**Searching crystals of space group R3m that contain phosphorus for a given longitudinal speed of sound**

We look among 13 crystals of space group R3m that contain phosphorus for one whose longitudinal speed of sound is 4.608 km/s, to within 0.200 km/s. Each candidate is calculated separately with PBEsol in the unnamed plane-wave code. From earlier calculations, the mean nearest-neighbour distance of each candidate is already known:

```
candidate    mean nearest-neighbour distance (Å)
NbVPC                                     2.1957
B5SbAsP3                                  1.9938
AlB4As2P3                                 2.0300
Al3GaSb3P                                 2.5084
In5SbAsP3                                 2.5863
GaIn6P7                                   2.5018
B7Sb2As2P3                                2.0290
GaBP2                                     2.0681
Al5SbAsP3                                 2.4102
Cs4CdAsP                                  3.0861
Ga5SbAsP3                                 2.3960
Ga7Sb2As2P3                               2.4289
AlIn4As2P3                                2.5106
```

Earlier results on crystals of space group R3m that contain phosphorus link the two properties. Where the mean nearest-neighbour distance is larger, the longitudinal speed of sound is mostly lower, and this guides which candidate to try. We start with B7Sb2As2P3, which gives 7.856 km/s. Above target. Next is In5SbAsP3, with a larger mean nearest-neighbour distance of 2.5863 Å. Result: 4.234 km/s. Join the last two results with a straight line and the target falls at a mean nearest-neighbour distance near 2.5288 Å. We take AlIn4As2P3, with 2.5106 Å, and get 4.739 km/s. This is the crystal that was sought, with a value matching 4.608 km/s.